### A beginner's guide to choosing among chlorine-doped crystals by substitution energy

Using PBEsol in the unnamed plane-wave code, we calculate the substitution energy of one candidate at a time, looking among 12 chlorine-doped crystals for one that gives 1.85 eV within 0.20 eV.

Here is the change in volume per atom for each candidate, as found in earlier calculations.

```
candidate     crystal structure                                                               defect  change in volume (%)
MgCr2O4                I4_1/amd                                           Cl-doped, cell of 28 atoms                 3.607
MnSe                       Immm  Cl-doped, +2% biaxial strain in the (11-20) plane, cell of 36 atoms                -0.462
Zr2W2C3                     R3m                                           Cl-doped, cell of 28 atoms                 3.525
La5Sn3O                  I4/mcm                                           Cl-doped, cell of 36 atoms                 1.032
PdTe2                 CdI2 type                                           Cl-doped, cell of 54 atoms                -0.309
TiNbS4                     Cmmm                                           Cl-doped, cell of 24 atoms                 0.907
SrCaIr3O8                   R3m                                           Cl-doped, cell of 26 atoms                 5.538
PbO2                       Pa-3                                           Cl-doped, cell of 24 atoms                 4.895
Zn5Cd2Se2S5                 R3m                                           Cl-doped, cell of 42 atoms                 1.222
ZnAlNO                   Pmc2_1                                           Cl-doped, cell of 32 atoms                 4.892
Cd3Se2S                      Cm                                           Cl-doped, cell of 36 atoms                 1.868
Ag2HgSnSe2S2                 C2                                           Cl-doped, cell of 32 atoms                 1.608
```

For chlorine-doped crystals, earlier results suggest that a larger change in volume per atom usually goes with a higher substitution energy. This helps us decide which candidate to try.

We start with Cl-doped Cd3Se2S. The calculation gives 0.50 eV. Too low. The next candidate should have a larger change in volume per atom, so we take Cl-doped Zr2W2C3, at 3.525 %, and get 1.66 eV. We are now close enough to the target of 1.85 eV, and this crystal is the one we wanted.